The target is a density of 6.158 g/cm³ for Sc3In2N5 (R-3m), within 0.006 g/cm³, and the variable to adjust is the strain along [0001] under uniaxial stress. Each run was a calculation with PET-OMat-S+D3(BJ) in UPET. It should be said that runs could only be carried out at -3.6, -2.4, -1.2 and 0 %, and no intermediate settings were considered.

The first run, at 0 %, gives 6.111 g/cm³.

It is known that stretching a crystal usually lowers its density. As the result up to this point was too low, this pointed towards -1.2 %, which gave 6.154 g/cm³. As this falls within the tolerance, no further runs were needed.